For YSc4N5 (Immm), the shear strain between [100] and [010] is sought at which the band gap equals 0.30 eV to within 0.01 eV. Each run uses r2SCAN in VASP 6.6.1. Calculations are available only at 0, +1.5, +3 and +4.5 %.

The search begins at 0 %, with a result of 0.38 eV. Settings on only one side remain after the first run, at an extreme setting, returned a value that is too high. Running +3 % next gives 0.30 eV. This run is within the tolerance, and the search concludes after two runs.